Choice of share of Sb replaced by P for a required density in GaSb (zinc blende)

We need the share of Sb replaced by P that brings the density of GaSb (zinc blende) to 4.8 g/cm³, within 0.1 g/cm³. Runs are made with PET-OMat-S in UPET. We can run at 0, 25, 50, 75 and 100 % and at no other setting.

Start at 75 %. Result: 4.5 g/cm³. The value is below target. To find the direction, we run at 25 %. Result: 5.1 g/cm³.

A straight line through the last two runs reaches the target at about 50 %. The nearest available setting is 50 %. It gives 4.8 g/cm³. This is within the tolerance. The search ends after three runs.